## Sc (hcp): steering its phonon-limited resistivity at 300 K with the strain along [0001] under uniaxial stress

We look for the strain along [0001] under uniaxial stress that gives Sc (hcp) a phonon-limited resistivity at 300 K of 51 μΩ cm, within 1 μΩ cm, using r2SCAN calculations in the unnamed code. The available runs cover -4.5, -3, -1.5 and 0 % and nothing in between.

A first run at −4.5 % returns 44 μΩ cm. With the first run at an extreme setting already falling short, the search can move in one direction only. It continues with −3 % and obtains 47 μΩ cm. The last two results, joined by a straight line, suggest about −1.0 %. At −1.5 %, the nearest setting on offer, the value is 51 μΩ cm. This result falls inside the tolerance, and the search stops here.